Using PBEsol in CP2K, I calculate the band gap of 10 crystals of space group Pm that contain selenium one at a time until one gives 0.28 eV within 0.07 eV.

From earlier calculations, I already have the volume per atom for every candidate:

| candidate | volume per atom (Å³) |
|---|---|
| Zn2Pb6Se5S3 | 27.34 |
| ZnCd3Te2Se2 | 30.15 |
| Pb2TeSeO6 | 16.68 |
| Cd4SeS3 | 26.21 |
| Cd4Te2SeS | 30.79 |
| Cd2Pb6Se5S3 | 26.66 |
| Cd3HgTe2Se2 | 31.97 |
| Zn4SeS3 | 20.19 |
| TaNbSe5 | 27.87 |
| Hg2Pb6Se5S3 | 27.88 |

I chose candidates with this in mind: among crystals of space group Pm that contain selenium, earlier results show that the band gap is mostly smaller where the volume per atom is larger.

I start with Cd4SeS3, whose band gap comes out at 0.74 eV. To bring the value down, I pick ZnCd3Te2Se2, with a larger volume per atom (30.15 Å³), and get 0.24 eV. It matches the target of 0.28 eV, so the search ends with this crystal.